Crystals of space group C2/m: finding a match for a target maximum zone-centre phonon frequency without LO shift

The question is which of 9 crystals of space group C2/m reaches a maximum zone-centre phonon frequency without LO shift of 631.06 cm⁻¹, give or take 20.00 cm⁻¹. Each candidate gets its own MACE-MPA-0 calculation in MACE.

The table below collects the volume per atom of the candidates, as found in earlier calculations.

\begin{tabular}{lr}
\hline
candidate & volume per atom (Å³) \\
\hline
CoRuSi4 & 13.9 \\
Na7LiO4 & 15.8 \\
CuAu2Pt3 & 15.8 \\
TaInN2O & 12.4 \\
CoNiRu2Si8 & 14.1 \\
KHgTe & 36.9 \\
Sr2Sb2S3O2 & 22.6 \\
SrLaGa8 & 21.3 \\
ScIn2BN4 & 11.2 \\
\hline
\end{tabular}

So to pick the next candidate, we lean on what earlier results show for crystals of space group C2/m: those with a larger volume per atom mostly have a lower maximum zone-centre phonon frequency without LO shift.

First up is KHgTe: 126.24 cm⁻¹. Too low. Next is SrLaGa8, whose volume per atom is smaller at 21.3 Å³, and it gives 219.11 cm⁻¹. Since the result is below the target, we pick ScIn2BN4 with its smaller volume per atom of 11.2 Å³. That gives 644.36 cm⁻¹. This crystal fits, and the search ends after three runs.